**Finding a target longitudinal speed of sound among crystals of space group Pm-3m**

We are looking for a crystal among 13 crystals of space group Pm-3m whose longitudinal speed of sound is 7.4 km/s, give or take 0.1 km/s. Each candidate is calculated separately with SevenNet-0 in SevenNet 0.13.0.

We start from the mean nearest-neighbour distance of each candidate, which earlier calculations provide. The table shows the values.

| candidate | mean nearest-neighbour distance (Å) |
|---|---|
| Ca3MgSe4 | 2.93 |
| Zn4Te3Se | 2.84 |
| Ca3InO | 2.64 |
| Ga3InN4 | 2.22 |
| LaLu3S4 | 2.76 |
| As | 2.73 |
| Ca3SnS | 2.87 |
| ZrHf3N4 | 2.28 |
| Pb4SeS3 | 3.03 |
| Pd3RuSi8 | 2.44 |
| Bi | 3.28 |
| Hf4CN3 | 2.28 |
| Mg3ZnS4 | 2.60 |

Among crystals of space group Pm-3m, a larger mean nearest-neighbour distance mostly goes with a lower longitudinal speed of sound, according to earlier results. That helps us decide which candidate to try.

We start with Pb4SeS3, which gives 3.2 km/s.

That is too low, so we move to a crystal with a smaller mean nearest-neighbour distance: ZrHf3N4, at 2.28 Å. It gives 5.8 km/s.

Too low. We pick Ga3InN4, whose mean nearest-neighbour distance is smaller at 2.22 Å, and obtain 7.5 km/s.

This is the crystal we were looking for, so the search stops here.